### Exercise: screening point defects in crystals that contain lead for a target defect formation energy

Exercise: search 14 point defects in crystals that contain lead for a defect formation energy of 3.202 eV. The tolerance is 0.100 eV. We calculate one candidate at a time with PET-MAD-S 1.6 in UPET. For each candidate, the maximum shift of a host atom is known from earlier work. We list them here.

| candidate | crystal structure | defect | max. shift of a host atom (Å) |
|---|---|---|---|
| Si5GeSnPb | Cm | Sn-on-Si antisite (site 3 of 3), cell of 32 atoms | 0.186 |
| Si2Pb3C3 | – | Pb vacancy (next to 3 C), sheet, cell of 31 atoms | 0.329 |
| SnPb4TeSe4 | R3m | Te-on-Se antisite (site 3 of 4), cell of 30 atoms | 0.112 |
| AgPb | CsCl type | C interstitial, cell of 33 atoms | 0.597 |
| Pb3SeS2 | Immm | S vacancy, cell of 29 atoms | 0.235 |
| PbS | rock salt | S interstitial, cell of 33 atoms | 0.982 |
| Si3Pb2C5 | C2 | Pb interstitial, cell of 31 atoms | 2.219 |
| CaPbB4C4 | I422 | Ca-on-Pb antisite, cell of 40 atoms | 0.113 |
| Cd4PbS5 | C2/m | S vacancy (next to 6 Cd), cell of 29 atoms | 0.562 |
| SrCa3Pb12 | Im-3m | N interstitial, cell of 33 atoms | 0.059 |
| GePb | zinc blende | Pb-on-Ge antisite, cell of 32 atoms | 0.192 |
| Pb7TeSeS5 | R3m | Se-on-S antisite (site 3 of 5), cell of 42 atoms | 0.061 |
| PbGeO3 | cubic perovskite | H interstitial, cell of 41 atoms | 0.195 |
| SnPbSeS | R3m | Se vacancy, cell of 27 atoms | 0.534 |

We can use a trend found in earlier results for point defects in crystals that contain lead. In these crystals, the defect formation energy is mostly higher where the maximum shift of a host atom is larger. That guides our choice. The search begins with the Pb interstitial in Si3Pb2C5, which gives 8.544 eV. The last result lies above the target. We pick the S interstitial in PbS, since its maximum shift of a host atom of 0.982 Å is smaller. Its result is 3.147 eV. The tolerance is met. We have found the crystal after two runs.